The task is to find the biaxial strain in the (111) plane that gives MgTe2 (Pa-3) a band gap of 1.04 eV, to within 0.01 eV. The runs use PBEsol in VASP 6.6.1. Calculations are available only at the following settings: -1.5, 0, +1.5 and +3 %.

At 0 %, the result is 0.99 eV. Since the result is too low and one run cannot tell the direction, a second run follows at +3 %. It gives 1.07 eV. From the last two runs, a linear estimate gives about +1.9 %. The closest available setting, +1.5 %, yields 1.04 eV. The result is close enough to the target of 1.04 eV, and the search stops here.